**Which biaxial strain in the (100) plane gives CoIr2Ru3 (C2/m) the right maximum atomic spin moment**

Here we're looking for the biaxial strain in the (100) plane that gives CoIr2Ru3 (C2/m) a maximum atomic spin moment of 0.68 μB, within 0.01 μB. The calculations are done with PBEsol in VASP. We can only run it at -0.5, 0, +0.5 and +1 %, so those are the settings to pick from.

The first run, at 0 %, gives 0.55 μB. We're under the target. To see which way things go, we try +0.5 %, and that gives 0.64 μB.

That moved us toward the target but not all the way, so we push on to +1 %. It gives 0.71 μB. No available setting hits the target. The results for +0.5 % and +1 %, which are next to each other, lie on either side of 0.68 μB, but both fall outside the tolerance. The closest is +1 %, with 0.71 μB. Linear interpolation between them gives about +0.79 %.